### Biaxial strain in the (001) plane as a control on the minimum direct gap of Li2HClO (Pnma)

At which biaxial strain in the (001) plane does the minimum direct gap of Li2HClO (Pnma) come to 6.933 eV, within 0.006 eV? Calculations with HSE06@PBE in GPAW are used to answer this. Relaxation of the crystal structures had been done beforehand with PBEsol. Only the settings -1.2, 0, +1.2 and +2.4 % were available for the runs.

The first run, at +2.4 %, gives 6.888 eV.

Starting at the edge of the range produced a result that was too low. The search therefore continues on the one remaining side with 0 %, for which the calculation gives 6.982 eV.

The last two runs, joined by a straight line, point to about +1.3 %. The run is made at +1.2 %, the nearest available setting, with a result of 6.937 eV.

That result lies close enough to 6.933 eV, so no further run is needed.